Which of the crystals that contain silicon has the longitudinal speed of sound we want?

Using SevenNet-0 in SevenNet, I calculate the longitudinal speed of sound of 10 crystals that contain silicon one by one until one comes to 6.5 km/s, within 0.1 km/s. The following table gives the known mean atomic mass of every candidate.

\begin{tabular}{lrr}
\hline
candidate & structure & mean atomic mass (u) \\
\hline
TiSiC2 & P6\_3mc & 25 \\
Si7Sn & P-4m2 & 39 \\
HfSi2GeO8 & C2/m & 36 \\
Si7Ge4C & Cm & 42 \\
TaWMoSi6 & Cm & 70 \\
SiCO4 & P2\_1 & 17 \\
Ni4Pt3IrSi8 & Pm & 77 \\
Si5GeSn2 & Cmm2 & 56 \\
NbWSi2 & Pmc2\_1 & 83 \\
Ni6Pd2SiGe7 & Pm & 69 \\
\hline
\end{tabular}

Among crystals that contain silicon, earlier results show that a higher mean atomic mass mostly comes with a lower longitudinal speed of sound. So I use the mean atomic mass to decide which candidate to try.

I begin the search with Ni6Pd2SiGe7 and obtain 4.6 km/s. This is too low, so I take a crystal with a lower mean atomic mass next: Si7Sn, whose mean atomic mass is 39 u. It gives 6.5 km/s. With this result I have found the crystal I was looking for.